# Adjusting the share of V replaced by Mo to reach a required mean nearest-neighbour distance of VB2 (P6/mmm)

A mean nearest-neighbour distance of 1.958 Å, within 0.003 Å, is targeted for VB2 (P6/mmm) by varying the share of V replaced by Mo. All runs were made in UPET with PET-OMAD-S. The available settings are limited to 0, 33.3, 66.7 and 100 %.

The first run, at 33.3 %, gives 1.915 Å. As the result is too low and the direction is not yet clear from one point, 66.7 % was tried as well. This gives 1.932 Å. The change was in the right direction but too small, so the next run was made further on, at 100 %. This gives 1.960 Å. This meets the target: at 100 %, 1.960 Å is obtained, after three runs in total. Interpolating between the runs, a value of exactly 1.958 Å is estimated at about 97.6 %.